Runs with PBEsol in GPAW were used to locate the biaxial strain in the (001) plane at which the band gap of CsRb3Se6 (Cm) equals 0.59 eV to within 0.01 eV. Calculations can only be done at -4.5, -3, -1.5 and 0 %.

The first run, at 0 %, gives 0.68 eV. The opening run was at the limit of the settings and gave too high a value. All other settings are therefore on the same side, and −1.5 % came next. It returned 0.66 eV.

That moved toward the target without reaching it, so the next run is at −3 %. It gives 0.63 eV. A linear estimate from the last two points puts the target near −5.0 %. The closest setting that can be run is −4.5 %, and it gives 0.60 eV. That meets the target of 0.59 eV: at −4.5 % the value is 0.60 eV, after four runs in total.